At which share of Ni replaced by Pt does the lattice parameter c of Co4Ni3Cu5 (Pmm2) reach 13.10 Å, within 0.02 Å? We answer this with PET-OMat-S calculations in UPET 0.3.1. The choice of setting is limited to 0, 33.3, 66.7 and 100 %.

The first run, at 100 %, gives 13.48 Å. The search started at an end of the range. That result is too high. The remaining settings all lie on one side. We run 66.7 % next and obtain 13.20 Å. The direction was right, the step too short. We continue to 0 % and get 13.09 Å. This is within the tolerance, so the search ends.